Which of the films that contain aluminium has the wanted band gap

Target: a band gap of 3.252 eV, within 0.090 eV. Candidates: 10 films that contain aluminium. Each is calculated in turn with PBE, using Quantum ESPRESSO. Table: mean nearest-neighbour distance for each candidate, from earlier calculations.

\begin{tabular}{lrrr}
\hline
candidate & crystal structure & film & mean nearest-neighbour distance (Å) \\
\hline
NbAl2Ru3(10-10) & P-3m1 & 11.3 Å & 2.59 \\
LaAlCu2O4(11-20) & – & 8 Å, Al at the surface & 1.93 \\
AlAg(100) & P2/m & 8.6 Å & 2.68 \\
NbAlRu2(110) & Heusler & 4.4 Å & 2.53 \\
GaAlN2(010) & Pmc2\_1 & 11.0 Å & 1.88 \\
AlN(0001) & P6\_3/mmc & 10.4 Å & 1.92 \\
Ti3Al2Cu(001) & P2/m & 20.4 Å & 2.69 \\
Sc2AlN3(010) & Immm & 8.9 Å & 2.13 \\
Sc2AlInN4(010) & C2/m & 4.8 Å & 2.03 \\
Al3Cu2(10-10) & P-3m1 & 10.8 Å & 2.48 \\
\hline
\end{tabular}

For films that contain aluminium, a larger mean nearest-neighbour distance has mostly gone with a smaller band gap in earlier results, and the choice follows this.

1. Starting with Ti3Al2Cu(001), the calculation gives 0.000 eV.
2. The result is below the target. A smaller mean nearest-neighbour distance is needed, so AlN(0001) (1.92 Å) comes next and gives 3.249 eV.

This matches the target of 3.252 eV, so this crystal is the one sought. The search ends after two runs.